The task is to find a crystal with an effective electron mass of 2.69 mₑ, within 0.03 mₑ, among 9 crystals that contain lithium. Calculations run one by one with PBE in SIESTA 5.4.2. Known minimum direct gaps from earlier calculations, listed by candidate:

| candidate | structure | minimum direct gap (eV) |
|---|---|---|
| Li2PtH4 | I4/mmm | 2.20 |
| Li7InO4 | C2/m | 1.26 |
| Li5GaTeN2 | P4/mmm | 0.72 |
| Li2ScSbS4 | C2/m | 1.48 |
| Li16Ta2N8O | R-3 | 3.52 |
| LiTaO3 | R-3 | 4.45 |
| Li2HCl | P4/mbm | 2.99 |
| LiGaSeS | I2_12_12_1 | 2.40 |
| Ca2Li2Mg2O5 | P-3m1 | 4.32 |

Earlier results for crystals that contain lithium show a trend. Those with a larger minimum direct gap mostly have a larger effective electron mass. This guides the choice of the next candidate. Starting candidate: Li7InO4, with 0.63 mₑ. Too low. So the next pick has a larger minimum direct gap. LiTaO3, with 4.45 eV, gives 2.70 mₑ. This is the crystal the search was for. The search ends.